Finding the share of Br replaced by Cl that gives AgBr (rock salt) a chosen density

The share of Br replaced by Cl is adjusted until the density of AgBr (rock salt) lies within 0.1 g/cm³ of 5.5 g/cm³. Each run uses GFN1-xTB as implemented in tblite. The calculations are available only at the following settings: 0, 25, 50, 75 and 100 %.

Starting at 25 %, the calculation returns 6.0 g/cm³.

This value is too high. A single run does not show which way to go, so a second run is made at 50 %. It gives 5.8 g/cm³.

The direction was correct, but the step was too short. At 100 %, the result is 5.5 g/cm³.

This value is within the tolerance. The search ends after three runs.

The table below lists every run described above, in the order in which it was made.

```
share replaced (%),density (g/cm³)
25,6.0
50,5.8
100,5.5
```